### Finding the share of Sc replaced by Y at which Sc2O3 (Pnma) reaches a target mean nearest-neighbour distance

At which share of Sc replaced by Y does the mean nearest-neighbour distance of Sc2O3 (Pnma) reach 2.187 Å, within 0.009 Å? We answer this with MACE-MPA-0 calculations in MACE. The available settings are 0, 25, 50, 87.5 and 100 %. Runs at any other setting are not possible.

We begin with 100 % and obtain 2.290 Å. The first setting lies at the end of the range. Its value is too high. So the search continues on the one side that is left, with 50 %. This gives 2.183 Å. This is close enough to 2.187 Å. The search ends after two runs. If we interpolate between the runs, we get 2.187 Å exactly at about 51.9 %.